## Effect of biaxial strain in the (0001) plane on the density of HfTiNbN3 (P3m1)

The search determines the biaxial strain in the (0001) plane at which the density of HfTiNbN3 (P3m1) reaches 9.421 g/cm³ to within 0.010 g/cm³, using PET-MAD-S 1.6 calculations in UPET 0.3.1. The computed data cover only the settings -2.4, -1.6, -0.8 and 0 %.

Run one, at 0 %, gives 9.346 g/cm³. The value so far is too low. Since stretching a crystal usually lowers its density, the next run uses -1.6 %, which gives 9.497 g/cm³. By a straight line through the two latest runs, the target lies at about -0.79 %, so -0.8 % is next, giving 9.422 g/cm³. As this lies within the tolerance, no further runs are needed. The search took three runs.